Which of the films with (010) faces reaches a chosen electron affinity

Among 14 films with (010) faces, we seek an electron affinity of 3.42 eV, allowing a deviation of 0.10 eV. Calculations with WC in Quantum ESPRESSO 7.5 proceed one candidate at a time. The geometries rest on PBEsol, with which we relax each crystal before the calculations reported here.

The starting point is the band gap of each candidate, which earlier calculations supply as follows.

```
candidate        crystal structure                    film  band gap (eV)
Pb3Se2C3O7(010)                  –  8 Å, Se at the surface            1.7
GaIn3N4(010)                    Cm                   8.6 Å            0.6
TiO2(010)                   P2_1/c                   9.7 Å            2.0
In2IBr(010)                   Amm2                   9.3 Å            1.4
Sc2TiSiO7(010)                  Cm                   4.3 Å            3.2
Pb3C3S2O7(010)                   –   8 Å, S at the surface            2.2
Au2S3(010)                    Fdd2                  10.6 Å            0.3
Pb2TeS(010)                      –   8 Å, S at the surface            0.5
Al2B3P5(010)                    Cm                   6.8 Å            0.7
PbTe(010)                        –  8 Å, Te at the surface            0.5
Pb2TeSe(010)                     –  8 Å, Se at the surface            0.5
PbCO3(010)                       –   8 Å, O at the surface            3.6
SnS(010)                      Pnma                   8.0 Å            1.1
SnSiO4(010)                   Cmmm                  12.9 Å            1.5
```

The choice of the next candidate follows a trend seen in earlier results for films with (010) faces: a larger band gap mostly comes with a smaller electron affinity.

1. A first calculation, for TiO2(010), returns 2.14 eV.
2. Since the result falls short of the target, the next candidate has a smaller band gap. We take Al2B3P5(010) (0.7 eV) and find 4.77 eV.
3. A linear estimate from the last two results places the target near a band gap of 1.4 eV. We take In2IBr(010), the closest of those left at 1.4 eV, and obtain 3.65 eV.
4. Drawing a straight line through the two latest results, we expect the target at a band gap of roughly 1.5 eV. SnSiO4(010), with 1.5 eV, lies nearest among the rest. It yields 5.80 eV.
5. Against the rule of thumb, the result for SnSiO4(010) moves away from the target. The band gap is thus only part of the picture, and we go on. We are above the target and move to Pb3Se2C3O7(010), whose band gap of 1.7 eV is larger. This gives 3.38 eV.

Here the result agrees with the target of 3.42 eV, which identifies this crystal as the one sought.